Finding the biaxial strain in the (111) plane that gives AlSb (zinc blende) the wanted volume per atom

The goal is a volume per atom of 30.38 Å³ for AlSb (zinc blende), within 0.07 Å³. We change the biaxial strain in the (111) plane and calculate the volume per atom with PBE, using CP2K. The available settings are 0, +1, +2 and +3 %. No other values can be used.

At +2 %, the first run gives 31.28 Å³. The current value is too high. Because stretching a crystal usually gives it more volume, the next setting is +1 %. This run gives 30.81 Å³. A straight line through the last two points crosses the target near +0.1 %. The closest setting we can run is 0 %. It gives 30.35 Å³. We are close enough to 30.38 Å³ now, so we stop. In total we made three runs.

All runs are collected in the following table, in the order in which they were made.

<table>
<tr><th>strain (%)</th><th>volume per atom (Å³)</th></tr>
<tr><td>2</td><td>31.28</td></tr>
<tr><td>1</td><td>30.81</td></tr>
<tr><td>0</td><td>30.35</td></tr>
</table>